For SiGe4Sn3 (Amm2), the volume per atom should reach 28.143 Å³, give or take 0.010 Å³. The setting varied is the strain along [001] under uniaxial stress, and each run uses PBE in VASP 6.6.1. Runs are available only at the following settings: -0.8, 0, +0.8 and +1.6 %.

The first run, at -0.8 %, gives 27.875 Å³.

So far the result is too low. It is known that stretching a crystal usually gives it more volume, which points the search toward 0 %. That run gives 27.963 Å³.

From a straight line through the two latest results, the target should be reached at roughly +1.64 %. At +1.6 %, the nearest setting available, the result is 28.148 Å³.

That falls within the tolerance, which completes the search in three runs.